Looking for an effective hole mass of 0.246 mₑ within 0.030 mₑ among 11 crystals that contain sulfur, calculating one candidate at a time with PBEsol in VASP 6.6.1. Earlier calculations give the band gap for all candidates, collected in this table.

| candidate | structure | band gap (eV) |
|---|---|---|
| TaNbCu6S8 | P-42m | 1.740 |
| Al3InS4 | Pm | 1.685 |
| Au6AsPS6 | R3 | 1.375 |
| MgZnCd2S4 | Cm | 1.623 |
| Zn3HgSeS3 | Pm | 0.608 |
| BaHg2Si2S7 | Pc | 1.858 |
| Zn3Be3Te2Se3S | P31m | 1.921 |
| Ge3Te2S | Cm | 0.437 |
| PtSn3Se2S6 | R-3m | 0.497 |
| Mg10TeSe8S | Cm | 1.796 |
| Zn2CdSe2S | I-4m2 | 1.022 |

Earlier work on crystals that contain sulfur suggests a rule of thumb: where the band gap is larger, the effective hole mass is mostly larger too. We follow it here.

1. Run 1 is MgZnCd2S4, and the effective hole mass comes out as 0.456 mₑ.
2. The last result is above the target, so the search moves to a smaller band gap. Au6AsPS6, with 1.375 eV, gives 0.918 mₑ.
3. Not what the rule of thumb predicted: Au6AsPS6 is further off. Band gap isn't everything here. On to the next. Since the value exceeds the target, the next candidate is Zn3HgSeS3, whose band gap is smaller at 0.608 eV. Its result is 0.251 mₑ.

That settles it: this is the crystal we were looking for.